Which of the crystals of space group P6_322 has the desired formation energy?

The aim was to find, among 10 crystals of space group P6_322, a crystal whose formation energy is -0.441 eV/atom to within 0.050 eV/atom. Each candidate was calculated separately using PBE in Quantum ESPRESSO 7.5.

From earlier calculations, the volume per atom is already available for all candidates:

| candidate | volume per atom (Å³) |
|---|---|
| TaCu5 | 13.009 |
| Cu5W | 12.677 |
| Ni3N | 9.902 |
| Cu5Mo | 12.660 |
| Zr3O | 18.037 |
| Zr3Se | 23.562 |
| NbCu5 | 13.078 |
| Zr3C | 19.058 |
| Zr3S | 21.759 |
| Zr3N | 18.305 |

Among crystals of space group P6_322, a larger volume per atom has generally gone together with a lower formation energy in earlier results. The selection here is guided accordingly. Starting with Zr3S, the result is -0.771 eV/atom. Since the result is below the target, I chose a crystal with a smaller volume per atom, namely Zr3C (19.058 Å³), which gave -0.417 eV/atom. With this result, the crystal sought has been found, after two runs.